Which strain along [1-100] under uniaxial stress gives SnC (P6_3mc) a transverse strain of -0.597 %, within 0.060 %? Runs with PBEsol in GPAW 26.7.0 are used to find it. Runs are available only at -3, -1.5, +1.5 and +3 %.

Run one is at -1.5 % and gives 0.329 %. The last result was too high. The next setting was chosen on the side indicated by a known effect. That effect is that a crystal that is stretched in one direction usually shrinks across it. With +3 %, the value is -0.605 %. This is within the tolerance of the target, so the search stops.